The goal is to find, among 11 crystals of the CdI2 type, one with a bulk modulus of 36.0 GPa ± 1.0 GPa. Each candidate is calculated with PET-OMat-S+D3(BJ) in UPET.

Previous calculations provide the mean nearest-neighbour distance of every candidate, as listed below.

```
candidate  mean nearest-neighbour distance (Å)
BaCl2                                   3.0861
ZrSe2                                   2.6871
ZrS2                                    2.5574
SiO2                                    1.8023
VI2                                     2.8141
MgBr2                                   2.6728
HfS2                                    2.5372
VBr2                                    2.6209
VCl2                                    2.4712
HfSe2                                   2.6683
MgI2                                    2.9105
```

Earlier results for crystals of the CdI2 type show that those with a larger mean nearest-neighbour distance mostly have a lower bulk modulus. This guides the choice of the next candidate.

We start with SiO2. Its bulk modulus comes out as 111.0 GPa. Above the target, so the search turns to a larger mean nearest-neighbour distance. ZrSe2, at 2.6871 Å, yields 41.2 GPa. A straight line through the last two results puts the target at a mean nearest-neighbour distance of about 2.7530 Å. Of the remaining candidates, VI2 comes nearest (2.8141 Å) and gives 23.3 GPa. The search was aimed at 36.0 GPa and is now closed without a result. Going by the results and the rule used to pick candidates, the mean nearest-neighbour distance should lie between 2.6871 Å and 2.8141 Å. No untried candidate sits in that interval. The best approach came from ZrSe2, with 41.2 GPa.